TiNbSi2 (Immm): finding the biaxial strain in the (001) plane that gives a chosen volume per atom

At which biaxial strain in the (001) plane does the volume per atom of TiNbSi2 (Immm) come to 14.999 Å³, within 0.010 Å³? I answered this with PET-MAD-S 1.6 calculations in UPET. The settings are limited to -0.5, 0, +0.5 and +1 %, so any run has to use one of them.

My first run was at 0 %. It gave 15.107 Å³. The current value is too high. Stretching a crystal usually gives it more volume, so I chose -0.5 % as the next setting. It gave 15.004 Å³. Since this lies within the tolerance, no further runs were needed. The search took two runs in total.